## Screening crystals that contain silver for a target minimum direct gap

The question is which of 12 crystals that contain silver has a minimum direct gap of 2.5 eV, within 0.1 eV. I calculate the minimum direct gap for one candidate at a time with r2SCAN in GPAW. Before these calculations, I had relaxed the crystal structures with PBEsol.

The candidates and their known mean atomic masses:

| candidate | mean atomic mass (u) |
|---|---|
| In2Ag2Te3S (C2) | 107.5 |
| Li2AgSb (F-43m) | 60.9 |
| AlGaAg2O4 (P-3m1) | 47.1 |
| AlAgS2 (P3m1) | 49.7 |
| LiAgCl2 (P4/mmm) | 46.4 |
| CsKInAgCl6 (P4/nmm) | 60.7 |
| YAgSO (Pmm2) | 61.2 |
| MgAg2SnS4 (I-4) | 60.9 |
| InAgSe2 (I-42d) | 95.2 |
| LiAgF2 (R-3m) | 38.2 |
| AgCl (rock salt) | 71.7 |
| ScAgO2 (I4_1/amd) | 46.2 |

Earlier results for crystals that contain silver show that those with a higher mean atomic mass mostly have a smaller minimum direct gap. I use this to guide the choice of the next candidate. Run 1: CsKInAgCl6, with a minimum direct gap of 1.4 eV. Too low. The next candidate has a lower mean atomic mass: LiAgF2 (38.2 u). The result is 3.6 eV. Drawing a straight line through the last two results gives a mean atomic mass of about 49.5 u for the target. Of those left, AlAgS2 is closest, at 49.7 u. The result is 2.5 eV. That matches the target of 2.5 eV within the tolerance, and I stop after three runs.